Which of 15 crystals that contain germanium has a minimum direct gap of 0.571 eV, within 0.100 eV? The minimum direct gap is calculated for one candidate at a time with PBEsol in GPAW 26.7.0. The following table gives the mean nearest-neighbour distance of the candidates, taken from earlier calculations.

\begin{tabular}{lr}
\hline
candidate & mean nearest-neighbour distance (Å) \\
\hline
Si2Ge3 (R3m) & 2.4096 \\
Na2Ge2Se5 (Cmcm) & 2.4910 \\
Cs3AgGe4 (Pmmn) & 2.9440 \\
BeGeP2 (I-42d) & 2.2039 \\
Si2GeSnO8 (C2) & 1.6769 \\
SiGeP2O (P2\_1) & 1.9341 \\
GeSb2O5 (Cmc2\_1) & 1.8919 \\
Si15Ge (Amm2) & 2.3575 \\
GePbSeS (R3m) & 2.7766 \\
GeSn2Te2Se (P3m1) & 2.9374 \\
CaGaGeH (P3m1) & 2.1033 \\
Ge2OF5 (C2/m) & 1.8447 \\
MgAg2GeTe4 (I-4) & 2.6700 \\
GeSnSeS (R3m) & 2.7287 \\
Ba3GeTe4 (Pm-3m) & 3.3884 \\
\hline
\end{tabular}

The choice is guided by earlier results for crystals that contain germanium. In these, the crystals with a larger mean nearest-neighbour distance mostly have a smaller minimum direct gap.

Candidate 1 is CaGaGeH, with a calculated minimum direct gap of 0.827 eV. Too high. Following the rule of thumb, we pick BeGeP2, with a larger mean nearest-neighbour distance of 2.2039 Å. The result is 1.109 eV. BeGeP2 gives a result further from the target, although the rule of thumb suggested otherwise. Other factors besides the mean nearest-neighbour distance play a role. The search continues. To lower the result, we choose a larger mean nearest-neighbour distance. The candidate Si2Ge3 (2.4096 Å) gives 0.538 eV. This matches the target of 0.571 eV within the tolerance, so this crystal is the one we are looking for.